### Finding the share of In replaced by Al that gives InP (zinc blende) the wanted density

So here's the problem: for InP (zinc blende), what share of In replaced by Al gives a density of 4.1 g/cm³, to within 0.1 g/cm³? We'll work it out with PET-OMat-S calculations in UPET. We can only run the calculation at a fixed set of settings, namely 0, 25, 50, 75 and 100 %.

The first run, at 50 %, gives 3.6 g/cm³. The result is too low. To find out which direction helps, we make a second run at 0 %, which comes out at 4.6 g/cm³. A straight line through the last two results hits the target at roughly 25 %. The nearest setting to that is 25 %, which gives 4.1 g/cm³. This result is within the tolerance, which ends the search.

Here are all the runs described above, in the order they were made.

| share replaced (%) | density (g/cm³) |
|---|---|
| 50 | 3.6 |
| 0 | 4.6 |
| 25 | 4.1 |